# Adjusting biaxial strain in the (10-10) plane to reach a set volume per atom for CdGeN2 (P3m1)

Task: find the biaxial strain in the (10-10) plane at which the volume per atom of CdGeN2 (P3m1) reaches 13.588 Å³, within 0.020 Å³. Calculations use PBEsol in VASP 6.6.1. Runs can only be made at the following settings: 0, +1, +2 and +3 %.

Run 1 at 0 %: 13.447 Å³. The result so far is too low, and stretching a crystal usually gives it more volume. On that basis the search continues with +2 %, which returns 13.729 Å³. A straight line through the two latest points meets the target near +1.0 %, so +1 % is chosen. Result: 13.584 Å³. The search ends here, since the result is close enough to the target. Total: three runs.

Below is the complete list of runs, in the order in which they were performed.

\begin{tabular}{lr}
\hline
strain (\%) & volume per atom (Å³) \\
\hline
0 & 13.447 \\
2 & 13.729 \\
1 & 13.584 \\
\hline
\end{tabular}